Among 10 crystals of space group P4/nmm that contain oxygen, we looked for one with a band gap of 3.66 eV, within 0.10 eV. The band gap was calculated with PBE0@PBE in GPAW, candidate by candidate. We did not relax the structures here. That had been done earlier with PBEsol.

The mean atomic mass did not need calculating. It was known for all candidates, as follows.

\begin{tabular}{lr}
\hline
candidate & mean atomic mass (u) \\
\hline
SrO & 51.8 \\
RbAgO & 69.8 \\
NaLiO & 15.3 \\
WO3 & 58.0 \\
BaSrHfSnO6 & 61.8 \\
RbNaO & 41.5 \\
BaSrZrHfO6 & 59.1 \\
RbKO & 46.9 \\
NbPO5 & 29.1 \\
RbTlO & 101.9 \\
\hline
\end{tabular}

The choice followed earlier results for crystals of space group P4/nmm that contain oxygen. In these, the band gap was mostly smaller where the mean atomic mass was higher.

We started with RbTlO. It gave 1.86 eV.

Too low. The next candidate needed a lower mean atomic mass. RbAgO had 69.8 u and gave 2.30 eV.

The result was below the target. We chose RbKO, whose mean atomic mass was lower at 46.9 u. It gave 3.72 eV.

This crystal met the target of 3.66 eV. The search ended.